**Screening sheets that contain zirconium for a target work function**

Using LDA in CP2K, candidates from 9 sheets that contain zirconium are calculated one after another until one has a work function of 5.1 eV, within 0.1 eV.

The table lists the mean nearest-neighbour distance of every candidate, taken from earlier calculations.

\begin{tabular}{lrr}
\hline
candidate & form & mean nearest-neighbour distance (Å) \\
\hline
Zr2Ti2TeSe7 & single layer & 2.567 \\
ZrTiSb2Br2 & single layer & 2.668 \\
ZrTiTe3Se & single layer & 2.685 \\
ZrCl & parallel, Cl over Cl & 2.586 \\
ZrTe2 & 3 layers & 2.864 \\
ZrSnS4 & 3 layers & 2.530 \\
ZrSnSe3S & single layer & 2.595 \\
ZrSnSe2S2 & single layer & 2.586 \\
ZrTiSn2Te8 & single layer & 2.797 \\
\hline
\end{tabular}

Guide for sheets that contain zirconium, from earlier results: a larger mean nearest-neighbour distance mostly comes with a smaller work function.

The search starts with Zr2Ti2TeSe7, which gives 5.4 eV.

Above the target. A larger mean nearest-neighbour distance is tried with ZrSnSe3S (2.595 Å), which gives 6.0 eV.

For ZrSnSe3S, the result moved away from the target. Mean nearest-neighbour distance does not tell the whole story, so the search continues. Since the value is too high, the next candidate is ZrTiTe3Se, with a larger mean nearest-neighbour distance of 2.685 Å. Its result is 5.2 eV.

That matches the target of 5.1 eV, so this is the crystal sought. The search ends after three runs.